# Strain along [010] under uniaxial stress needed to reach a target volume per atom in CuAg5Sn2 (Pm)

Using PBEsol in the unnamed code, we determine at which strain along [010] under uniaxial stress the volume per atom of CuAg5Sn2 (Pm) comes to 17.557 Å³, within 0.008 Å³. The runs were limited to -2, -1, 0, +1 and +2 %, and any answer has to be chosen from among these settings.

Run one is made at 0 %. It gives 17.515 Å³. The value so far is too low. Since stretching a crystal usually gives it more volume, the next setting to try is +2 %, which gives 17.604 Å³. Drawing a straight line through the last two points gives about +0.9 % for the target. The nearest setting we can use is +1 %. It gives 17.553 Å³. The value is within the tolerance, which completes the search after three runs.

The following table gathers the runs from the text above, kept in the order in which they were done.

```
strain (%)  volume per atom (Å³)
0                         17.515
2                         17.604
1                         17.553
```